### Searching crystals that contain aluminium for a target effective electron mass

Which of 12 crystals that contain aluminium has an effective electron mass of 0.581 mₑ, within 0.020 mₑ? We calculate the effective electron mass for one candidate at a time, with PBE in CP2K. Earlier work gives us the band gap for all candidates. The table collects them.

| candidate | structure | band gap (eV) |
|---|---|---|
| Al2InSb3 | P3m1 | 0.431 |
| Al4GaInN6 | Pm | 2.082 |
| AlBN2 | P-4m2 | 3.054 |
| MnAl4HgSe8 | F-43m | 0.618 |
| LaLuAl2O6 | I-42m | 3.815 |
| Li2AlInTe4 | I-4 | 1.724 |
| LaYAl2O6 | I-42m | 3.601 |
| YAlO3 | R32 | 4.120 |
| Al8As7P | Pm | 1.421 |
| Sc2Al3GaN6 | Cm | 1.372 |
| TaAl2SbO8 | P2 | 2.512 |
| ScAlO3 | I4/mcm | 2.782 |

The choice follows a trend from earlier results for crystals that contain aluminium: a larger band gap mostly comes with a larger effective electron mass.

AlBN2 goes first. It gives 0.416 mₑ. The value falls short. We choose LaYAl2O6, whose band gap of 3.601 eV is larger. The calculation yields 0.595 mₑ. This is the crystal we are looking for, so the search ends.